Here the aim is to adjust the biaxial strain in the (100) plane until the mean nearest-neighbour distance of BaMn2As2 (I4/mmm) comes within 0.0020 Å of 2.6108 Å. Each run is a calculation with PBEsol in VASP. The available settings are limited to -2, -1, 0, +1 and +2 %, and the answer must be sought among these.

The first run, at 0 %, gives 2.6362 Å. The value so far is too high. We know that stretching a crystal usually moves its atoms apart, so the next setting to try is -2 %. It gives 2.6119 Å. This lies within the tolerance, and we stop the search at this point.